# A target minimum direct gap among crystals that contain phosphorus

Which of 13 crystals that contain phosphorus has a minimum direct gap of 1.75 eV, within 0.07 eV? The minimum direct gap is calculated for one candidate at a time with SCAN in GPAW 26.7.0. The crystal structures were relaxed beforehand with a different method, PBEsol.

The table below lists the mean atomic mass of each candidate, which is already known.

\begin{tabular}{lr}
\hline
candidate & mean atomic mass (u) \\
\hline
GaIn2As2P (Cm) & 80.03 \\
Ga4AsP3 (P-43m) & 55.84 \\
Al4Ga2As5P (P3m1) & 54.41 \\
InB3P4 (I-42m) & 33.89 \\
GaInP2 (P3m1) & 61.62 \\
Al3AsP2 (I-4m2) & 36.30 \\
Al2GaInP4 (Cm) & 45.30 \\
AlP (zinc blende) & 28.98 \\
In2AsP (P-4m2) & 83.88 \\
Al2GaAs2P (P3m1) & 50.75 \\
Ga2AsP (R3m) & 61.34 \\
Ga2InP3 (Imm2) & 57.86 \\
Ga3As2P (P3m1) & 65.00 \\
\hline
\end{tabular}

Earlier results for crystals that contain phosphorus show that those with a higher mean atomic mass mostly have a smaller minimum direct gap. This rule guides the choice of the next candidate.

We start with Al2GaInP4, which gives 2.06 eV.

Too high. Following the rule of thumb, we pick Al4Ga2As5P, with a higher mean atomic mass of 54.41 u. The result is 1.39 eV.

Linear estimate: a mean atomic mass of about 49.52 u. Nearest candidate left: Al2GaAs2P, with 50.75 u. Result: 1.78 eV.

This crystal meets the target of 1.75 eV within the tolerance. The search ends here, after three runs.